We look among 11 crystals that contain tellurium for one with a minimum optical phonon frequency of 55 cm⁻¹, within 2 cm⁻¹. Each candidate is calculated separately with LDA in GPAW 26.7.0. Previous calculations have already given the volume per atom of all candidates, summarised below.

| candidate | volume per atom (Å³) |
|---|---|
| GaAuTe2 (P3m1) | 29.264 |
| HfTe2 (CdI2 type) | 27.427 |
| GaCuTeSe (I2_12_12_1) | 23.363 |
| LiAlTe2 (R-3m) | 22.960 |
| Ag2HgSiTe4 (I-42m) | 29.428 |
| ZnCdTe2 (P-4m2) | 29.517 |
| Cd3Te2Se (P3m1) | 30.645 |
| HgZnTe2 (R3m) | 29.886 |
| Cd3HgTe2Se2 (Pmm2) | 29.887 |
| Na2Zn3Te4 (P-43m) | 28.131 |
| CdHgTeS (P3m1) | 28.452 |

Earlier results for crystals that contain tellurium show that those with a larger volume per atom mostly have a lower minimum optical phonon frequency. We use this to decide which candidate to try next.

Our first candidate, Cd3HgTe2Se2, gives 23 cm⁻¹.

As the value falls short of the target, the next candidate is chosen with a smaller volume per atom. This is HfTe2 (27.427 Å³), which yields 106 cm⁻¹.

A straight line through the last two results puts the target at a volume per atom of about 28.939 Å³. Of the crystals left, GaAuTe2 comes nearest (29.264 Å³), and it gives 26 cm⁻¹.

From the last two results, a linear estimate gives a volume per atom of about 28.598 Å³. Among the crystals not yet calculated, CdHgTeS is closest with 28.452 Å³. Its result is 23 cm⁻¹.

For CdHgTeS the rule of thumb fails, since its result lies further from the target. Other factors besides the volume per atom matter, and the search continues. With the value too low, the next choice is Na2Zn3Te4, which has a smaller volume per atom of 28.131 Å³ and gives 55 cm⁻¹.

So this is the crystal we were looking for.